Among 11 crystals of space group P-3m1, we look for one whose formation energy lies within 0.070 eV/atom of −1.176 eV/atom. The calculations use GPAW 26.7.0 at the PBEsol level, one candidate at a time. The table below gives the known mean atomic mass of every candidate.

```
candidate   mean atomic mass (u)
KAgF2                       46.2
NaAgCl2                     50.4
NbPb2SbTe6                 139.5
NiCu5                       62.7
Mg3ZnGe2O8                  29.4
Ti2VFe3                     52.4
PdPtS2                      91.4
ZnSn5O6                     62.9
ZnCu2SnO4                   46.9
KNaBr2                      55.5
Zr2MoN3                     53.4
```

In earlier results for crystals of space group P-3m1, crystals whose mean atomic mass is higher mostly have a formation energy that is higher as well. This trend steers the search. For the first candidate, PdPtS2, the result is −0.178 eV/atom. Since the value is too high, Ti2VFe3 is tried next because of its lower mean atomic mass of 52.4 u. Its result is −0.356 eV/atom. Too high. The next choice is Mg3ZnGe2O8, whose mean atomic mass of 29.4 u is lower, and it yields −2.105 eV/atom. Linear estimate for the mean atomic mass at the target: about 41.6 u. Nearest remaining candidate: KAgF2, at 46.2 u, giving −1.703 eV/atom. Too low. The next choice is NaAgCl2, whose mean atomic mass of 50.4 u is higher, and it yields −1.134 eV/atom. This is the crystal the search was looking for, so it ends here.